The question is at which strain along [100] under uniaxial stress the volume per atom of MgZn2HgTe4 (P-4m2) reaches 31.32 Å³, within 0.02 Å³. Calculations with r2SCAN in the unnamed code are used to answer it. The accessible settings are limited to -2.25, -1.5, -0.75 and 0 %, and the answer is therefore confined to these values.

At 0 %, the result was 31.50 Å³. It is known that stretching a crystal usually gives it more volume. As the present value is too high, the search moved to −0.75 %, which gave 31.41 Å³.

A linear estimate from the last two results places the target near −1.50 %. The run at −1.5 %, the closest setting available, gave 31.31 Å³. The target is thus met within the tolerance, and the search concludes.